To identify which of 10 crystals of space group Pm had a density of 4.6 g/cm³ within 0.1 g/cm³, the candidates were calculated individually with PBE+D3(BJ) in the unnamed plane-wave code.

The candidates are listed below together with their mean atomic mass, which was known in advance.

| candidate | mean atomic mass (u) |
|---|---|
| Ge4TeSeS6 | 57 |
| NbMo3Se8 | 84 |
| NbW2MoTe8 | 131 |
| GaIn3Se4 | 91 |
| NbMo3Te8 | 117 |
| MgSnO2 | 44 |
| NbMo3S8 | 53 |
| TiPt3Se7S | 101 |
| SbAs7 | 81 |
| Sn4Te3Se2S3 | 93 |

For crystals of space group Pm, previous results indicated that the mean atomic mass and the density mostly rose together, those with a higher mean atomic mass having a higher density. This informed the selection.

The search began with GaIn3Se4, which gave a density of 5.4 g/cm³. Being too high, the result led to the choice of SbAs7, a crystal with a lower mean atomic mass of 81 u, which yielded 6.1 g/cm³. Against the expected tendency, SbAs7 gave a value further from the target, so the mean atomic mass could not account for everything. Being too high, the result led to the choice of Ge4TeSeS6, a crystal with a lower mean atomic mass of 57 u, which yielded 4.6 g/cm³. With this result the search was complete, as the crystal met the target.